The target was a formation energy of -1.302 eV/atom, with a tolerance of 0.050 eV/atom, and the candidates were 11 crystals that contain aluminium. Each run used PBEsol in GPAW 26.7.0 and covered a single candidate.

The table below lists the mean nearest-neighbour distance of each candidate, taken from earlier calculations.

```
candidate          mean nearest-neighbour distance (Å)
Al4CuPt (R-3m)                                    2.50
Al2In (I4/mmm)                                    2.89
ScHf4AlN2 (P-6m2)                                 2.44
AlGa7Pt4 (Amm2)                                   2.56
Al3Ga5Sb6As2 (Pm)                                 2.57
Zn3Al2Si3N8 (Pm)                                  1.81
AlCuO2 (P4mm)                                     1.94
Al5BN6 (R3)                                       1.76
Al5Ni2Cu (Pm)                                     2.48
AlGaW6 (Pm-3)                                     2.55
AlIn3As2P2 (Pm)                                   2.49
```

For crystals that contain aluminium, earlier results indicated that a larger mean nearest-neighbour distance mostly went with a higher formation energy. We used this to choose among the candidates.

The first candidate was Zn3Al2Si3N8, whose formation energy came out as -0.903 eV/atom.

Being too high, the result led to the choice of Al5BN6, a crystal with a smaller mean nearest-neighbour distance of 1.76 Å, which yielded -1.298 eV/atom.

This crystal fell within the tolerance, so the search was complete after two runs.